## Selecting one of the crystals that contain molybdenum by its effective hole mass

This section searches 9 crystals that contain molybdenum for an effective hole mass of 0.51 mₑ, with a tolerance of 0.04 mₑ. The effective hole mass is calculated for each candidate in turn, with r2SCAN in the unnamed plane-wave code. All structures used here had previously been relaxed with r2SCAN+rVV10. The table below lists the band gap of every candidate, taken from earlier calculations.

| candidate | band gap (eV) |
|---|---|
| W3MoSe8 (P-6m2) | 1.06 |
| W3MoS8 (P-6m2) | 0.95 |
| ZnMoO4 (C2/c) | 2.97 |
| Mo4Te3S5 (Cm) | 0.70 |
| Mo4TeS7 (Cm) | 0.71 |
| WMo3Te6Se2 (P3m1) | 0.37 |
| MoO3 (P2_1/m) | 2.33 |
| Mo4Te5S3 (Cm) | 0.74 |
| W3MoO8 (P-6m2) | 0.41 |

Among crystals that contain molybdenum, a larger band gap has mostly gone with a larger effective hole mass in earlier results, and the search uses this as a guide.

The calculation for ZnMoO4, the first candidate, gives 1.44 mₑ.

Too high, so W3MoSe8 is tried next, with a smaller band gap of 1.06 eV. Its result is 0.90 mₑ.

Since the value is too high, the search turns to a smaller band gap, choosing W3MoO8 (0.41 eV). It gives 0.50 mₑ.

With this result the target is met, and the search among the crystals is complete.